This search looks for the thickness of a film with (110) faces that brings the electron affinity of InP (zinc blende) to 4.31 eV, within 0.04 eV, using PBE in VASP 6.6.1. We can run at 4.2, 8.4, 12.6 and 16.9 Å, nothing in between.

A first calculation at 8.4 Å yields 4.02 eV. Too low, with no direction known from one run. Second run at 4.2 Å: 3.57 eV. Reversing direction, the run at 12.6 Å gives 4.19 eV. Moving further in the same direction, to 16.9 Å, gives 4.29 eV. The search ends with this run, as the result lies within the tolerance.